# Screening crystals of three elements for a specified effective hole mass

The aim is to identify, among 9 crystals of three elements, a crystal whose effective hole mass is 1.51 mₑ to within 0.06 mₑ. Candidates are calculated one after another with optB86b-vdW using VASP. Before the present calculations, each structure was relaxed with PBEsol.

Earlier calculations give the following values of band gap for the candidates.

```
candidate        band gap (eV)
YGaN2 (R-3m)              1.55
Si3SnO8 (R3m)             3.17
Mg5Cd2O7 (C2/m)           1.72
Cs4PCl (P-6m2)            0.33
YNbO4 (P2_1)              2.63
In4SeS3 (Pm)              0.70
AlGaS3 (R-3)              1.68
In2SeS (Pmn2_1)           0.62
CsGeI3 (R3m)              0.77
```

The search draws on a tendency seen in earlier results for crystals of three elements, where those with a larger band gap mostly also have a larger effective hole mass. The first candidate is YGaN2, with an effective hole mass of 0.70 mₑ. Too low, so the search moves to a larger band gap. YNbO4, with 2.63 eV, gives 1.77 mₑ. To bring the result down, a crystal with a smaller band gap is chosen, namely Mg5Cd2O7 at 1.72 eV, and it yields 1.50 mₑ. Mg5Cd2O7 gives 1.50 mₑ, which meets the target of 1.51 mₑ, after three runs.